Screening arsenic-doped crystals that contain phosphorus for a target substitution energy

The search covers 13 arsenic-doped crystals that contain phosphorus, with the goal of a substitution energy of 1.301 eV within 0.060 eV. One candidate at a time is calculated with PET-OMAD-S, run in UPET. The distance to the site's neighbours of each candidate is already known from earlier calculations and is listed in the table below.

<table>
<tr><th>candidate</th><th>crystal structure</th><th>defect</th><th>mean distance to neighbours (Å)</th></tr>
<tr><td>BaAl2P2</td><td>P6_3/mmc</td><td>As-doped, cell of 30 atoms</td><td>2.529</td></tr>
<tr><td>Ba3Zn3P2TeO14</td><td>P321</td><td>As-doped, cell of 46 atoms</td><td>1.727</td></tr>
<tr><td>BP</td><td>Imm2</td><td>As-doped, −1.2% biaxial strain in the (110) plane, cell of 32 atoms</td><td>2.028</td></tr>
<tr><td>NbP</td><td>I4_1md</td><td>As-doped, −2% biaxial strain in the (001) plane, cell of 36 atoms</td><td>2.559</td></tr>
<tr><td>AlGa3P4</td><td>P-42m</td><td>As-doped, +2.4% biaxial strain in the (001) plane, cell of 32 atoms</td><td>2.448</td></tr>
<tr><td>MoP</td><td>WC type</td><td>As-doped, cell of 36 atoms</td><td>2.493</td></tr>
<tr><td>Ir2P</td><td>antifluorite</td><td>As-doped, cell of 24 atoms</td><td>2.458</td></tr>
<tr><td>Nb2PC</td><td>P6_3/mmc</td><td>As-doped, cell of 32 atoms</td><td>2.619</td></tr>
<tr><td>Ga2InP3</td><td>Cm</td><td>As-doped, −3.6% biaxial strain in the (11-20) plane, cell of 24 atoms</td><td>2.472</td></tr>
<tr><td>SiP</td><td>–</td><td>As-doped, sheet, cell of 36 atoms</td><td>2.372</td></tr>
<tr><td>In2SbP</td><td>R3m</td><td>As-doped, cell of 28 atoms</td><td>2.685</td></tr>
<tr><td>InP</td><td>zinc blende</td><td>As-doped, cell of 32 atoms</td><td>2.616</td></tr>
<tr><td>Pd3P</td><td>Pnma</td><td>As-doped, cell of 32 atoms</td><td>2.480</td></tr>
</table>

The search is guided by a trend seen in earlier results for arsenic-doped crystals that contain phosphorus, where a larger distance to the site's neighbours mostly comes with a lower substitution energy.

The search starts with As-doped Ir2P. Its calculated substitution energy is 1.631 eV. To bring the value down toward the target, we move to a larger distance to the site's neighbours with As-doped BaAl2P2, whose distance to the site's neighbours is 2.529 Å. Its result is 0.130 eV. A straight line through the last two results puts the target at a distance to the site's neighbours of about 2.474 Å. Of the candidates left, As-doped Ga2InP3 (2.472 Å) comes nearest, and it gave 0.159 eV. The closest that any computed crystal came was 1.631 eV, for As-doped Ir2P. The earlier results and the search rule suggest that a crystal meeting the target of 1.301 eV would have a distance to the site's neighbours between 2.458 Å and 2.472 Å. As no untried candidate lies between these two values, the search ends at this point with no crystal found.